At which biaxial strain in the (100) plane does Fe2CoPd5 (P4/mmm) have a density of 10.724 g/cm³, to within 0.020 g/cm³? Calculations with PBEsol in VASP are used to answer this. At present, the calculations can be carried out at -1.5, -0.75, 0, +0.75 and +1.5 % only.

Starting at 0 %, the calculation gives 10.835 g/cm³. So far the result is too high. It is known that stretching a crystal usually lowers its density. Following this, the search moves to +0.75 % and obtains 10.736 g/cm³. Here the result falls within the tolerance around the target 10.724 g/cm³, and the search ends.